# How the mean nearest-neighbour distance of Nb2AsP (Cc) depends on biaxial strain in the (001) plane: status of the search

The question for Nb2AsP (Cc) is at which biaxial strain in the (001) plane its mean nearest-neighbour distance reaches 2.570 Å, within 0.001 Å. I am answering it with r2SCAN calculations in VASP. I have set up calculations at -1.6, -0.8, 0, +0.8 and +1.6 % only. Settings between these values are not possible.

My first calculation was at 0 %. The result is 2.557 Å.

The value so far was too low. Since stretching a crystal usually moves its atoms apart, I moved to +1.6 %, on the side this points to, and obtained 2.570 Å. This result lies within the tolerance, and I ended the search at this point.